At which strain along [010] under uniaxial stress does the minimum direct gap of MgGeO3 (Cmcm) reach 2.45 eV, to within 0.01 eV? We answer this with optB88-vdW calculations in VASP 6.6.1. We can run the calculations at 0, +0.75, +1.5 and +2.25 %, and at no other settings.

At 0 %, the first result is 2.49 eV. Starting from an extreme setting gave a value that is too high. That leaves settings on one side only, and the next run, with +1.5 %, gives 2.41 eV.

From the last two runs, a linear estimate places the target at about +0.75 %. At +0.75 %, the nearest available setting, we obtain 2.45 eV. This is within the tolerance, so the search ends here.